### The transverse speed of sound of BaSe (rock salt) as a function of share of Se replaced by Te, and where it hits the target

We look for the share of Se replaced by Te that brings the transverse speed of sound of BaSe (rock salt) to 1.90 km/s, within 0.01 km/s, calculating each setting with PBEsol in VASP. We can only run the calculations at 0, 25, 50, 75 and 100 %.

First setting: 0 %. Result: 2.11 km/s. The value from the first run, made at the extreme setting, is too high. With only one direction left, we take 25 % next. The result is 2.03 km/s. Following a straight line through the two latest results, the target should lie near 66 %. The run at 75 %, the nearest setting, gives 1.90 km/s. This is within the tolerance, so the search ends here.